### Which of the crystals of space group R-3c has the wanted formation energy

Which of 11 crystals of space group R-3c has a formation energy of -2.7506 eV/atom, to within 0.0900 eV/atom? The formation energy is calculated with r2SCAN in the unnamed code, one candidate at a time.

The volume per atom of every candidate is already known from earlier calculations. The values are these.

| candidate | volume per atom (Å³) |
|---|---|
| CuAu2Sn3 | 21.62 |
| Lu2O3 | 13.59 |
| Cs6Br4O | 43.49 |
| Ga2O3 | 9.64 |
| Ag2F3 | 15.19 |
| LiNbO3 | 10.62 |
| Na2Br3 | 28.90 |
| LuInO3 | 13.83 |
| LuAlO3 | 9.87 |
| LuGaO3 | 10.72 |
| ScBO3 | 10.02 |

Earlier results for crystals of space group R-3c show that those with a larger volume per atom mostly have a higher formation energy. This guides the choice here, though the rule is drawn from crystals of space group R-3c only. First candidate: LuAlO3. It gives -3.5603 eV/atom. Since the value is too low, LuInO3 is chosen for its larger volume per atom of 13.83 Å³. Its result is -2.6657 eV/atom. The crystal matches the target of -2.7506 eV/atom, so no further crystals need checking.